## Search for a given volume per atom among crystals of space group P4mm that contain oxygen

To find which of 12 crystals of space group P4mm that contain oxygen came to a volume per atom of 14.1 Å³, within 0.1 Å³, candidates were calculated singly in VASP with rSCAN. For all candidates, the mean atomic mass was known beforehand:

| candidate | mean atomic mass (u) |
|---|---|
| HfTiPb2O6 | 73.7 |
| HfPbO3 | 86.7 |
| ZrSnPb2O6 | 72.0 |
| BaTiO3 | 46.6 |
| Ba2ZrTiO6 | 51.0 |
| BaSrTi2O6 | 41.7 |
| Ba2SrTi3O9 | 43.3 |
| Ba2TiSnO6 | 53.7 |
| ZrTiPb2O6 | 64.9 |
| NbSnPb2O6 | 72.2 |
| LiNbO3 | 29.6 |
| FeSbO3 | 45.1 |

In earlier results for crystals of space group P4mm that contain oxygen, those with a higher mean atomic mass tended to have a larger volume per atom. Candidates were chosen with this in mind. NbSnPb2O6 was calculated first. Its volume per atom was 14.3 Å³. Since the value exceeded the target, the next candidate was ZrTiPb2O6, with a lower mean atomic mass of 64.9 u. Its result was 13.7 Å³. The straight line through the last two points reached the target at a mean atomic mass near 69.8 u. The next candidate was therefore ZrSnPb2O6, whose mean atomic mass is 72.0 u. It gave 14.0 Å³. With this result the crystal sought was found, and no further candidates were calculated.